# Protocol: the share of As replaced by P needed for a target maximum zone-centre vibration frequency of ScAs (rock salt)

Using GPAW with PBEsol, I determine at which share of As replaced by P the maximum zone-centre vibration frequency of ScAs (rock salt) is 295 cm⁻¹, to within 4 cm⁻¹. I can run the calculations only at the following settings: 0, 25, 50, 75 and 100 %.

At 25 %, the first calculation yields 276 cm⁻¹. With the value below the target and only one run done, I probe at 0 %. The result is 253 cm⁻¹. From a straight line through the last two results, I expect the target near 46 %. At 50 %, the nearest setting I can use, the result is 296 cm⁻¹. That meets the target of 295 cm⁻¹ within the tolerance, and the search ends after three runs.